**The density of crystals of space group P4/mmm that contain nickel: picking a crystal that meets a target**

Our goal is a crystal with a density of 7.538 g/cm³, allowing 0.200 g/cm³ either way. There are 11 crystals of space group P4/mmm that contain nickel to choose from, and each calculation, done with r2SCAN in the unnamed code, covers one of them.

We already know the mean atomic mass of every candidate, as listed below.

<table>
<tr><th>candidate</th><th>mean atomic mass (u)</th></tr>
<tr><td>NiAg</td><td>83</td></tr>
<tr><td>Ni2Cu2N</td><td>52</td></tr>
<tr><td>AlNi5As</td><td>56</td></tr>
<tr><td>Al4CoNi</td><td>38</td></tr>
<tr><td>Mn6NiIrN2</td><td>61</td></tr>
<tr><td>InNi2Cu</td><td>74</td></tr>
<tr><td>Ca2Ni2O5</td><td>31</td></tr>
<tr><td>In2CoNi</td><td>87</td></tr>
<tr><td>CoNiSi2</td><td>43</td></tr>
<tr><td>NiRuSi4</td><td>45</td></tr>
<tr><td>NbAl5Ni4</td><td>46</td></tr>
</table>

Among crystals of space group P4/mmm that contain nickel, a higher mean atomic mass has mostly gone with a higher density in earlier results, which tells us where to look.

As a first try we take Ca2Ni2O5. The calculated density is 4.643 g/cm³. Being below the target, the result points to a higher mean atomic mass. For Mn6NiIrN2 (mean atomic mass 61 u), the calculation gave 9.984 g/cm³. The last two results define a straight line that meets the target at a mean atomic mass of around 47 u. The nearest remaining crystal is NbAl5Ni4 (46 u), which gives 6.054 g/cm³. A straight line through the last two results puts the target at a mean atomic mass of about 52 u. Of the remaining candidates, Ni2Cu2N comes nearest (52 u), and it gives 8.144 g/cm³. The search ends without finding a suitable crystal. By our rule and the values computed so far, the mean atomic mass should lie between 46 u and 52 u, yet none of the remaining candidates falls there. The closest result was for Ni2Cu2N, which gave 8.144 g/cm³.